### Selecting among films with (111) faces by surface energy

The runs below search 11 films with (111) faces for one with a surface energy of 1.3 J/m², within 0.1 J/m². Candidates are taken in turn, and each is calculated with PET-MAD-S 1.6 in UPET.

The following table lists the candidates together with their mean nearest-neighbour distance, which earlier calculations had already provided.

| candidate | crystal structure | film | mean nearest-neighbour distance (Å) |
|---|---|---|---|
| AgPt3(111) | Cu3Au type | 6.8 Å | 2.766 |
| In(111) | bcc | 4.3 Å | 3.263 |
| InPd3(111) | Cu3Au type | 4.5 Å | 2.768 |
| VIr3(111) | Cu3Au type | 8.8 Å | 2.548 |
| Cs2TeCl6(111) | Fm-3m | 18.7 Å | 2.808 |
| Ac3La(111) | Cu3Au type | 15.7 Å | 3.796 |
| Nb(111) | bcc | 4.8 Å | 2.542 |
| Sc(111) | fcc | 5.4 Å | 3.049 |
| Au(111) | fcc | 14.1 Å | 2.927 |
| Ga2Au(111) | antifluorite | 7.0 Å | 2.609 |
| HfIr3(111) | Cu3Au type | 4.5 Å | 2.667 |

Among films with (111) faces, earlier results indicate that a larger mean nearest-neighbour distance mostly goes with a lower surface energy, so the search was steered by the mean nearest-neighbour distance of each candidate.

1. The search begins with Nb(111), and the calculation gives 2.6 J/m².
2. The result is too high. A crystal with a larger mean nearest-neighbour distance is chosen next, namely Sc(111), with 3.049 Å, and the calculation gives 1.3 J/m².

That result matches the target of 1.3 J/m², so this crystal is the one that was sought.